The biaxial strain in the (0001) plane at which Mg2Cd3Te5 (R3m) has a band gap of 1.546 eV (tolerance 0.007 eV) is determined from a series of r2SCAN calculations with VASP. Calculations are available only at 0, +0.8, +1.6 and +2.4 %.

At 0 %, the calculation yields 1.592 eV. The value from the first run, taken at the outermost setting, was too high. This left one side of the range open, and +0.8 % was tried next, with the result 1.578 eV. A straight line through the last two runs reaches the target at about +2.63 %. The nearest available setting is +2.4 %, which gives 1.460 eV. The straight line through the previous two results meets the target at roughly +1.23 %, so the next run is at +1.6 %, the closest setting available. It gives 1.550 eV. The deviation from the target 1.546 eV is within the tolerance, so the search stops here.